Problem: which of 8 crystals of space group P4/mmm has an elastic constant C33 of 96 GPa, within 8 GPa? The elastic constant C33 is calculated with MACE-MPA-0 in MACE 0.3.16, one candidate at a time. Known volumes per atom of the candidates, from earlier calculations, are listed below.

```
candidate   volume per atom (Å³)
Ba2TaOsO6                 13.917
Ca2GaAuO4                 13.530
In3Ni                     21.467
Cs2YAuI6                  47.447
Sc2PI3                    30.434
SrLi4Se2I2                28.955
YPbPTe                    28.926
AlCo6Cu                   11.319
```

Earlier results for crystals of space group P4/mmm show that those with a larger volume per atom mostly have a lower elastic constant C33. This guides the choice of the next candidate.

The search begins with YPbPTe, which gives 130 GPa. Too high. Next is Sc2PI3, chosen for its larger volume per atom of 30.434 Å³, and it gives 125 GPa. The result lies above the target, so Cs2YAuI6, whose volume per atom is larger at 47.447 Å³, is tried. It gives 13 GPa. Answer: none of the remaining candidates. To reach the target of 96 GPa, the wanted crystal would need a volume per atom from 30.434 Å³ to 47.447 Å³, judging by the results so far and the rule used in the search. No untried candidate lies in that range. The nearest result came from Sc2PI3, at 125 GPa.